## Finding the strain along [1-100] under uniaxial stress at which CdCl2 (R-3m) attains a chosen transverse strain

The aim here is to find at which strain along [1-100] under uniaxial stress the transverse strain of CdCl2 (R-3m) comes to 0.5 %, within 0.1 %. I answer this with PET-OMat-S+D3(BJ) calculations in UPET 0.3.1. Calculations can be carried out only at the following settings: -1.5, -0.75, +0.75 and +1.5 %.

My first run used -0.75 % and gave a value of 0.2 %.

The value obtained so far was too low. Since a crystal that is stretched in one direction usually shrinks across it, I chose -1.5 % as the next setting, which gave 0.5 %. This is close enough to 0.5 % to fall within the tolerance, so no further runs were needed.